Screening crystals that contain calcium by volume per atom

Using r2SCAN+rVV10 in the unnamed code, we calculate the volume per atom of 10 crystals that contain calcium one at a time until one comes to 30.03 Å³, within 1.00 Å³. For every candidate we already know the mean atomic mass, given in the following table.

\begin{tabular}{lrr}
\hline
candidate & structure & mean atomic mass (u) \\
\hline
CaO & rock salt & 28 \\
CaAgI3 & cubic perovskite & 106 \\
Ca2PdS3 & R-3m & 47 \\
CaO & CsCl type & 28 \\
CaIr2 & cubic Laves & 142 \\
CaSiH6 & R-3 & 9 \\
CaF2 & fluorite & 26 \\
CaCuI3 & cubic perovskite & 97 \\
CaSiH6 & P4/mmm & 9 \\
CaMgF4 & R-3m & 23 \\
\hline
\end{tabular}

Within crystals that contain calcium, earlier results show the mean atomic masses and volumes per atom mostly rising together, with a higher mean atomic mass usually meaning a larger volume per atom. This is what guides our choice. Our first choice is CaO (rock salt). Its volume per atom is 13.65 Å³. The value is too low. CaAgI3 has a higher mean atomic mass, namely 106 u, so it comes next, giving 37.20 Å³. From the last two results, a straight line reaches the target at a mean atomic mass of about 82 u. We take CaCuI3 (97 u), the nearest remaining candidate, and get 32.35 Å³. The result is above the target, so we pick a crystal with a lower mean atomic mass. Ca2PdS3, at 47 u, gives 21.52 Å³. The results so far and the rule that guided the search indicate that the crystal we are after should have a mean atomic mass between 47 u and 97 u. None of the untried candidates falls in that range, so the search ends here without a match. The closest result was that of CaCuI3, at 32.35 Å³.